Target: volume per atom of GeSn (wurtzite) equal to 29.760 Å³ (tolerance 0.030 Å³). Varied: strain along [11-20] under uniaxial stress. Method: PET-OMat-S, UPET. Calculations are available only at -1.6, -0.8, 0, +0.8 and +1.6 %.

A first calculation at -0.8 % gives 29.915 Å³.
-1.6 % is chosen next. The value so far is too high, and stretching a crystal usually gives it more volume. The run with -1.6 % gives 29.778 Å³.
This is within the tolerance, and the search ends.